Among 10 crystals that contain silicon, the one with a minimum direct gap of 5.0 eV, within 0.1 eV, is sought. Candidates are calculated one after another with PBEsol, using Quantum ESPRESSO 7.5. The crystal structures were relaxed beforehand with PBE, a different method from the one used for these values. The following table gives the known mean atomic mass of every candidate.

| candidate | mean atomic mass (u) |
|---|---|
| MgSiAs2 (Pna2_1) | 50.56 |
| Zr3Si3N8 (P-6) | 33.57 |
| Si4Sn (Cm) | 46.21 |
| Si3Ge3N8 (C2) | 29.59 |
| TiSiC2 (Pm) | 24.99 |
| SiO2 (rutile) | 20.03 |
| Si2GePbO8 (Pm) | 38.67 |
| SiSn3O8 (R-3) | 42.68 |
| HfSi5N8 (I-4) | 30.78 |
| Zr2HfSiO8 (Cmmm) | 43.08 |

Previous results for crystals that contain silicon show mean atomic mass and minimum direct gap varying in opposite directions in most cases, those with a higher mean atomic mass having a smaller minimum direct gap. This was used to direct the search.

Zr3Si3N8 is calculated first and gives 2.1 eV. This result is too low, so a crystal with a lower mean atomic mass is taken next: SiO2, with 20.03 u. It gives 5.0 eV. As the result lies within the tolerance, the search ended with this crystal.